**The band gap of SiC (wurtzite) as a function of the thickness of a hydrogen-capped film with (10-10) faces**

At which thickness of a hydrogen-capped film with (10-10) faces does the band gap of SiC (wurtzite) reach 2.869 eV, within 0.040 eV? We answer this with rev-vdW-DF2 calculations in CP2K. The crystal structures had been relaxed beforehand with PBEsol. Runs are only possible at the following settings: 5.3, 8, 10.7 and 13.3 Å.

The search begins at 5.3 Å, with a result of 3.594 eV.

Next came 8 Å, which gave 3.114 eV. It was chosen because the first run, made at the outermost setting, had produced a value that was too high, leaving only the settings on one side.

Going the right way, but not yet far enough, we take the next run at 10.7 Å and obtain 2.868 eV.

This meets the tolerance, and the search ends here, having taken three runs in total.